For Zn6Cd2TeSeS6 (Pm), the biaxial strain in the (100) plane is to be found at which the density equals 4.688 g/cm³ within 0.008 g/cm³. Runs are made with PET-OMAD-S in UPET. Calculations are available only at the settings 0, +1, +2 and +3 %.

A first calculation is made at 0 %, with the result 4.794 g/cm³. The current value being too high, the next setting is taken on the side indicated by the fact that stretching a crystal usually lowers its density. At +2 %, 4.684 g/cm³ is found. With this result inside the tolerance, the search is complete after two runs.